The aim was to find, among 15 crystals that contain rhenium, a crystal whose density of states near the Fermi level equals 0.85 states/eV per atom to within 0.02 states/eV per atom. Each candidate was calculated in turn using LDA in PySCF. The crystal structures used in these calculations had previously been relaxed with PBE+D3(BJ).

The following table gives the known mean atomic mass of each candidate.

| candidate | mean atomic mass (u) |
|---|---|
| ReSeS (P-6m2) | 99.08 |
| ReWSe4 (P-6m2) | 114.32 |
| ReMoS4 (P-6m2) | 68.40 |
| ReWSe2S2 (P-6m2) | 98.69 |
| ReWTe2S2 (P-6m2) | 114.89 |
| ReMoS4 (Pm) | 68.40 |
| ReTeS (P-6m2) | 115.29 |
| ReMoSe2S2 (P-6m2) | 84.04 |
| ReSnSeS3 (P3m1) | 80.01 |
| Re2TeSe2S (P3m1) | 115.00 |
| Re2SeS3 (P3m1) | 91.26 |
| TiReTe2S2 (P-6m2) | 92.23 |
| Re2TeSeS2 (P3m1) | 107.19 |
| ReMoSeS3 (P3m1) | 76.22 |
| ReMoSe2S2 (Cm) | 84.04 |

In previous work on crystals that contain rhenium, crystals with a higher mean atomic mass were found for the most part to have a higher density of states near the Fermi level. This observation informed the order in which candidates were examined.

The initial candidate was ReWSe4, whose density of states near the Fermi level came out at 0.56 states/eV per atom. With the result below the target, the search moved to ReTeS, whose mean atomic mass is higher at 115.29 u, and obtained 0.85 states/eV per atom. This crystal thus satisfies the target of 0.85 states/eV per atom and concludes the search.